A search among crystals that contain gallium for a given volume per atom

The goal was to identify which of 13 crystals that contain gallium has a volume per atom of 21.08 Å³ to within 0.70 Å³. For this purpose, the volume per atom was calculated with PBE+D3(BJ) in CP2K, one candidate after another. The table below gives the known mean atomic mass for every candidate.

```
candidate,structure,mean atomic mass (u)
GaSe,P-6m2,74
Ga3BSbAs3,Cm,71
GaInBiP,R3m,106
Ga5As3P2,Imm2,64
Ga4Sb3As,Amm2,90
GaAlN2,R3m,31
AlGa2As3,C222,65
GaIn2Sb2P,Imm2,96
GaIn3Sb2P2,Fmm2,90
LaGaAs,I-4m2,95
Al3GaCu2,Pmmm,46
GaTe,rock salt,99
Al2GaN3,I-4m2,28
```

Earlier results for crystals that contain gallium show that those with a higher mean atomic mass mostly also have a larger volume per atom, and this trend guided the choice among the candidates.

For the first candidate, GaIn2Sb2P, we obtain a volume per atom of 29.71 Å³. The value exceeds the target, and we therefore selected AlGa2As3, whose mean atomic mass of 65 u is lower. Its calculation gives 23.02 Å³. Going by a linear estimate through the last two results, the target lies at a mean atomic mass near 56 u. Among the remaining crystals, Ga5As3P2 is closest with 64 u, and it gives 21.96 Å³. As the value lies above the target, the search continued with Al3GaCu2, which has a lower mean atomic mass of 46 u and gives 15.83 Å³. With the aim of reaching 21.08 Å³, the search was guided by a rule that, together with the values computed so far, narrows the mean atomic mass of the wanted crystal to between 46 u and 64 u. Since no candidate left untried has a mean atomic mass in this window, the search stops at this point. In four runs, the nearest value was 21.96 Å³, found for Ga5As3P2.